To find an effective hole mass of 0.639 mₑ within 0.030 mₑ among 11 crystals that contain tin, the candidates are calculated one by one with r2SCAN+rVV10 in VASP.

Earlier calculations give the minimum direct gap of each candidate, listed in the following table.

```json
[
  {"candidate": "CdSnO2", "structure": "P4/nmm", "minimum direct gap (eV)": 1.3},
  {"candidate": "GeSnSe2", "structure": "Pm", "minimum direct gap (eV)": 1.0},
  {"candidate": "Sn2SeS", "structure": "Pmc2_1", "minimum direct gap (eV)": 1.2},
  {"candidate": "Ge5Sn3Se8", "structure": "P1", "minimum direct gap (eV)": 1.1},
  {"candidate": "GeSnS2", "structure": "P4mm", "minimum direct gap (eV)": 0.6},
  {"candidate": "Sn8Te3Se4S", "structure": "Pm", "minimum direct gap (eV)": 0.9},
  {"candidate": "Ge3Sn5O8", "structure": "Cm", "minimum direct gap (eV)": 2.0},
  {"candidate": "HfSn2Se3S3", "structure": "Cm", "minimum direct gap (eV)": 1.1},
  {"candidate": "GeSnSeS", "structure": "P2_1/m", "minimum direct gap (eV)": 1.1},
  {"candidate": "HfSnO3", "structure": "cubic perovskite", "minimum direct gap (eV)": 2.1},
  {"candidate": "SrSnBr4", "structure": "P4/nmm", "minimum direct gap (eV)": 3.2}
]
```

Earlier results for crystals that contain tin show that those with a larger minimum direct gap mostly have a larger effective hole mass. This guides the choice of candidates.

First, HfSn2Se3S3 is calculated, giving an effective hole mass of 0.507 mₑ. Too low a value calls for a larger minimum direct gap, so CdSnO2 (1.3 eV) follows. It gives 0.622 mₑ. This crystal fulfils the condition, which concludes the search.